We have been working through 13 crystals that contain cadmium to find one with a minimum direct gap of 0.711 eV, within 0.070 eV, by calculating the minimum direct gap of each candidate in turn with r2SCAN in GPAW. Previous calculations provide the formation energy for all candidates, which are summarised in the table that follows.

| candidate | formation energy (eV/atom) |
|---|---|
| CdSnSeS (R3m) | -0.530 |
| Cd3SeS2 (R3) | -0.795 |
| MgCd2SeS2 (Imm2) | -1.057 |
| Cd4TeSeS2 (Amm2) | -0.707 |
| Zn2CdTe3 (C222_1) | -0.563 |
| Y2CdSe4 (spinel) | -1.798 |
| Cd2Bi2S4IBr (Cm) | -0.708 |
| CdPbTe2 (I4/mcm) | -0.382 |
| Cd4Pb2Se3S3 (P3m1) | -0.649 |
| Zn2Cd2TeSeS2 (Amm2) | -0.745 |
| CsCdCl3 (cubic perovskite) | -1.792 |
| RbCdI3 (P6_3mc) | -1.253 |
| CaZn6CdS8 (P-42m) | -1.079 |

The selection was guided by the trend seen earlier for crystals that contain cadmium, in which a higher formation energy mostly comes with a smaller minimum direct gap.

For CsCdCl3, the first candidate, the minimum direct gap turned out to be 3.009 eV. Since the value lay above the target, the next candidate was CdPbTe2, which has a higher formation energy of -0.382 eV/atom, and its calculation returned 0.620 eV. From a linear estimate based on the last two results we expected the target near a formation energy of -0.436 eV/atom, so we took CdSnSeS, the closest remaining candidate at -0.530 eV/atom, and obtained 0.773 eV. With this result the sought crystal had been found, and no further candidates were examined.